To find a density of 14.2 g/cm³, within 0.3 g/cm³, among 12 crystals of space group Cmmm, I ran SevenNet-0 calculations in SevenNet 0.13.0 for one candidate after another. The candidates and their known mean atomic masses are as follows.

```
candidate    mean atomic mass (u)
InCuF4                      42.39
HfTiO4                      48.39
CdSn2Pb3Te6                144.75
FeNi6Pt                     75.39
ZrNb2Pb3O9                  69.51
Sr3HfTi2O9                  45.41
HfSiO4                      45.10
Fe2Ni2Pt3Rh                114.65
TaSO                        76.34
BaSrPb2O6                   73.53
MnFe7Pt8                   125.41
Al4CoNiIr2                  76.25
```

For crystals of space group Cmmm, previous results indicate that the mean atomic mass and the density tend to rise together: where the mean atomic mass is higher, the density is mostly higher as well. This informs the order of candidates.

1. Starting with HfTiO4, the result is 6.9 g/cm³.
2. Since the result is below the target, I chose a crystal with a higher mean atomic mass, namely Fe2Ni2Pt3Rh (114.65 u), which gave 14.3 g/cm³.

This is the crystal in question, and the search ends after two runs.